### Search over share of Al replaced by Sc for a chosen lattice parameter c of AlGaO3 (Cm)

For AlGaO3 (Cm), the share of Al replaced by Sc that gives a lattice parameter c of 6.1061 Å, within 0.0200 Å, is sought with MACE-MPA-0 calculations in MACE. Available settings for runs: 0, 25, 50, 75 and 100 %, and none in between.

Starting at 75 % gives 5.9688 Å. This is below the target. To find the direction, a second run follows at 50 %, giving 5.9449 Å. The value moved away from the target, so the search turns to 100 %: 6.0941 Å. The result lies within tolerance, and the search is complete after three runs.